**Screening crystals that contain tantalum for a given minimum direct gap**

The aim of this search is a minimum direct gap of 0.7 eV within 0.1 eV among 14 crystals that contain tantalum. The minimum direct gap of each candidate was calculated individually with LDA in VASP.

Each candidate's formation energy was already available from earlier calculations. I list them here.

```
candidate      structure  formation energy (eV/atom)
Ba2YTaO6            C2/m                      -3.604
TaVCdO6              P-1                      -2.581
Li7TaSe6              R3                      -1.089
TaNbH2O6             R32                      -2.376
YTaO4              I-4m2                      -3.570
Li2TaSbN4           C2/m                      -0.706
TaAlSiGeO8         I-4m2                      -2.871
Cs2RbTaSe8         I-42m                      -0.725
YTaGe2O6           Fm-3m                      -2.216
LuTaGe2O6          Fm-3m                      -2.306
TaVO5                 Pm                      -2.834
LiTa2AgO6             R3                      -2.662
Ba6Na2TaBiO12        R-3                      -2.737
TaNbAl2O8          I-4m2                      -3.208
```

In earlier results for crystals that contain tantalum, the ones whose formation energy is higher mostly have a minimum direct gap that is smaller. This trend, which I apply only within crystals that contain tantalum, guided the choice.

Starting with Ba6Na2TaBiO12, I obtain 2.4 eV. The value is above the target. Moving to a higher formation energy, I calculated Li7TaSe6, whose formation energy is -1.089 eV/atom, and found 0.7 eV. That is within the tolerance of the target, and I stopped the search at this crystal.